We searched for the thickness of a film with (11-20) faces that gave BeSe (wurtzite) an ionisation energy of 6.04 eV, within 0.03 eV. The calculations used PBE in VASP 6.6.1. The available settings were 3.7, 7.3, 11 and 14.6 Å. No others could be used.

The search began at 14.6 Å, which gave 5.93 eV.

The first run sat at the edge of the available settings, and its value came out too low. That left one side to search. 11 Å came next and gave 6.03 eV. This was within the tolerance. The search stopped.